# Finding the biaxial strain in the (001) plane that gives Si3C5 (P-43m) a chosen minimum direct gap

The minimum direct gap of Si3C5 (P-43m) is to be brought to 2.34 eV, within 0.01 eV, by a suitable choice of biaxial strain in the (001) plane. The calculations use HSE06@PBE in GPAW 26.7.0. Structural relaxation had been done earlier, with PBE. Calculations can be run only at the settings -2.25, -1.5, -0.75 and 0 %, so the answer has to be taken from among these values.

The first run, at -1.5 %, gives 2.17 eV.

This is too low. With only one run, the direction is not yet known, so a second run is made at 0 %. It gives 2.34 eV.

This meets the target of 2.34 eV within the tolerance, and no further runs are needed.